## The biaxial strain in the (001) plane required for a given mean nearest-neighbour distance of Si2SnO6 (C222)

The question considered here is at which biaxial strain in the (001) plane the mean nearest-neighbour distance of Si2SnO6 (C222) reaches 1.640 Å, to within 0.001 Å. It is answered by calculations with rigid-ion Morse in LAMMPS. Only the settings 0, +1.5, +3 and +4.5 % are accessible to calculation.

The first run, at +3 %, gives 1.643 Å.

At this stage the result is too high. It is known that stretching a crystal usually moves its atoms apart, and the search therefore moves to +1.5 %, where the value is 1.640 Å.

It agrees with the target of 1.640 Å within the tolerance, which concludes the search.